This search concerns FeSi (P2_13). We want the biaxial strain in the (111) plane at which its density is 6.332 g/cm³, within 0.007 g/cm³. All runs use PBE in VASP. You can run the calculation at -0.5, 0, +0.5 and +1 %, but at no other setting.

First we calculate at +1 %. This gives 6.244 g/cm³. So far the result is too low. We use a known fact here: stretching a crystal usually lowers its density. This points to 0 %, which gives 6.336 g/cm³. That meets the target of 6.332 g/cm³. No more runs are needed. If we interpolate between the runs, we get exactly 6.332 g/cm³ at about +0.043 %.